Which of these 10 crystals that contain indium has an elastic constant C11 of 231.4 GPa, within 10.0 GPa? To find out, I calculate the elastic constant C11 for one candidate at a time with PBEsol in the unnamed plane-wave code.

Here is the mean nearest-neighbour distance of each candidate, as known from earlier calculations:

| candidate | mean nearest-neighbour distance (Å) |
|---|---|
| GaInO3 (R3c) | 1.9784 |
| Y3InN4 (I4/mmm) | 2.3874 |
| AlIn4N5 (R3m) | 2.0718 |
| InCu2BSe4 (I-4) | 2.2269 |
| Nb8In (I4/mmm) | 2.8110 |
| In2CuBiSe2 (I-4m2) | 2.5847 |
| In5Sb3P2 (R3m) | 2.6562 |
| GaIn6Sb7 (R3m) | 2.7835 |
| In5Sn (R32) | 3.2650 |
| ScGa2InO6 (P-3m1) | 1.9782 |

The choice was guided by earlier results for crystals that contain indium, where those with a larger mean nearest-neighbour distance mostly had a lower elastic constant C11.

1. The first candidate was In5Sn, with an elastic constant C11 of 56.5 GPa.
2. Since the result is below the target, I moved to a smaller mean nearest-neighbour distance and took In5Sb3P2 (2.6562 Å), which gave 81.7 GPa.
3. The value is too low, so the next choice was AlIn4N5, whose mean nearest-neighbour distance is smaller at 2.0718 Å. It came out at 235.2 GPa.

Since that is close enough to 231.4 GPa, this crystal is the one the search was meant to find, and the search ends after three runs.